Which of the crystals that contain phosphorus has the mean nearest-neighbour distance we need

The question was which of 13 crystals that contain phosphorus has a mean nearest-neighbour distance of 2.5375 Å, to within 0.0300 Å. I calculated the mean nearest-neighbour distance for one candidate at a time with optB86b-vdW in VASP 6.6.1. For guidance, the table below gives the known mean atomic mass of each candidate.

```
candidate,mean atomic mass (u)
WMoP2I2 (Pmc2_1),99.3
Ru8Ge2BP (I4mm),83.0
AsPTe3 (C2/m),97.7
GePbP2 (R3m),85.4
AlBSbP (P3m1),47.6
B2PN (P-6m2),16.7
Li6AsP (P-6m2),18.4
GaInP2 (R3m),61.6
Al2PN (P3m1),24.7
Al2PN (R3m),24.7
B4As3P (Cm),37.4
Hf2Ge2PI (P4mm),110.0
NbP (I4_1md),61.9
```

For crystals that contain phosphorus, previous results suggest that where the mean atomic mass is higher, the mean nearest-neighbour distance is mostly larger too. I let that guide the search. AlBSbP was calculated first and gave a mean nearest-neighbour distance of 2.1667 Å. Being below the target, this pointed towards a higher mean atomic mass, so I took GePbP2 next, with a mean atomic mass of 85.4 u, and got 2.4364 Å. Going by a straight line through the last two results, the target should lie at a mean atomic mass near 99.6 u. I chose WMoP2I2 (99.3 u), the closest of those not yet tried, and got 2.5375 Å. This crystal fits the target, so no further candidates needed checking.